Finding the share of Nb replaced by Zn that gives NbN (WC type) a chosen density of states near the Fermi level

We want to know at which share of Nb replaced by Zn the density of states near the Fermi level of NbN (WC type) comes to 0.34 states/eV per atom, allowing a deviation of 0.03 states/eV per atom. Calculations with LDA in SIESTA give the answer. The structures used here come from an earlier relaxation with r2SCAN, not with the method of the present calculations. You may choose only among 0, 5.56, 12.5 and 25 %, since no other settings can be run.

The first run, at 25 %, gives 0.45 states/eV per atom. The first run used a setting at one end of the range, and its value came out too high. Only settings on one side remain, so the next run uses 5.56 %. It gives 0.25 states/eV per atom.

A straight line through the last two runs reaches the target at about 14.3 %. The nearest available setting is 12.5 %, which gives 0.42 states/eV per atom. The search ends without a match. Between 5.56 % and 12.5 % the result passes 0.34 states/eV per atom, yet both values stay outside the tolerance. The best available choice is 12.5 %, which gives 0.42 states/eV per atom. A linear estimate places the target at about 9.2 %.